Workflow record: density of Ba3SrO4 (Pm-3m) controlled by strain along [001] under uniaxial stress

Runs with rigid-ion Morse in LAMMPS 22 Jul 2025 were made to find the strain along [001] under uniaxial stress at which Ba3SrO4 (Pm-3m) had a density of 5.73 g/cm³, within 0.01 g/cm³. Calculations could be carried out only at 0, +1.5, +3 and +4.5 %.

At 0 %, the first run gave 5.86 g/cm³. The current value was too high, and stretching a crystal usually lowers its density. Accordingly, +3 % was chosen as the next setting. Its run gave 5.73 g/cm³. With the result within the tolerance around the target of 5.73 g/cm³, the search was complete after two runs.